**Finding the strain along [010] under uniaxial stress at which FeCoNiPt (Pmmm) reaches a target mean nearest-neighbour distance**

Using UPET with PET-OMat-S, the search determines the strain along [010] under uniaxial stress at which the mean nearest-neighbour distance of FeCoNiPt (Pmmm) equals 2.5643 Å, within a tolerance of 0.0005 Å. Runs are possible only at the following settings: -1.5, -1, -0.5 and 0 %.

Starting at −1.5 %, the workflow obtains 2.5611 Å.

It is known that stretching a crystal usually moves its atoms apart. With the value so far too low, the workflow continues on the side this indicates and calculates −1 %, which yields 2.5644 Å. This meets the target within the allowed tolerance, and the search ends with two runs in total.